The question here is which of 10 crystals that contain magnesium has a band gap of 1.03 eV, within 0.20 eV. The band gap was calculated with mBEEF in VASP, for one candidate at a time.

Earlier calculations give the formation energy of every candidate. These values are collected in the table below.

| candidate | structure | formation energy (eV/atom) |
|---|---|---|
| MgSiSbAs | I2_12_12_1 | -0.23 |
| MgSiAs2 | I-42d | -0.42 |
| MgZrTiO5 | Cmc2_1 | -3.42 |
| Mg2Sc6N | Fm-3m | -0.46 |
| Mg7Pd3 | Im-3m | -0.51 |
| MgZr2O5 | Cmcm | -3.56 |
| MgCd2Te3 | Pm | -0.71 |
| MgTi2O5 | Cmcm | -3.31 |
| MgTaVO6 | Cm | -2.83 |
| Mg4ClF7 | Pm | -3.48 |

The choice is guided by earlier results for crystals that contain magnesium: those with a higher formation energy mostly have a smaller band gap.

The search begins with MgTi2O5. Its band gap is 3.33 eV. This is above the target, so we turned to Mg7Pd3, whose formation energy of -0.51 eV/atom is higher. Its result is 0.00 eV. This is below the target, so we turned to MgCd2Te3, whose formation energy of -0.71 eV/atom is lower. Its result is 1.70 eV. After three runs, the search was stopped without a match. Read together with the selection rule, the computed values point to a formation energy between -0.71 eV/atom and -0.51 eV/atom, but none of the remaining candidates lies in that range. Of all results, that of MgCd2Te3 came closest, at 1.70 eV.